Screening crystals that contain gallium for a chosen band gap

Our goal is a crystal with a band gap of 1.797 eV, allowing 0.070 eV either way. There are 10 crystals that contain gallium to choose from, and each calculation, done with PBE in Elk, covers one of them. The table below gives the mean atomic mass of each candidate, which is known beforehand.

\begin{tabular}{lrr}
\hline
candidate & structure & mean atomic mass (u) \\
\hline
GaIn2As3 & P6\_3mc & 87 \\
GaAlP2 & P-4m2 & 40 \\
Ga2TeN & R-3m & 70 \\
GaIn2Sb3 & P3m1 & 111 \\
Al2GaInN4 & P-42m & 37 \\
AlGa2P3 & I-4m2 & 43 \\
AlGa3P4 & P-43m & 45 \\
ZnGa2Ir2 & I4/mmm & 118 \\
GaInP2 & P3m1 & 62 \\
ScGaCdC2 & P-4m2 & 50 \\
\hline
\end{tabular}

This trend holds for crystals that contain gallium in earlier results: a higher mean atomic mass mostly comes with a smaller band gap. It helps us decide which candidate to try.

As a first try we take GaIn2As3. The calculated band gap is 0.000 eV. Since the result is too low, Al2GaInN4 comes next. Its mean atomic mass of 37 u is lower. The calculation gives 1.784 eV. So Al2GaInN4 is our answer, with 1.784 eV. We reached it in two runs.